# The strain along [001] under uniaxial stress that gives YbNi2Ge2 (I4/mmm) a chosen volume per atom

At which strain along [001] under uniaxial stress does the volume per atom of YbNi2Ge2 (I4/mmm) reach 15.597 Å³? A deviation of 0.009 Å³ is allowed. The runs use r2SCAN+rVV10 in VASP. The settings at which a calculation may be performed are restricted to -1.5, 0, +1.5 and +3 %.

The first result is 15.662 Å³. It comes from the run at 0 %. So far the result was too high. It is known that stretching a crystal usually gives it more volume. That pointed to -1.5 % as the next setting. The run gave 15.597 Å³. This is within the tolerance. The search ends here.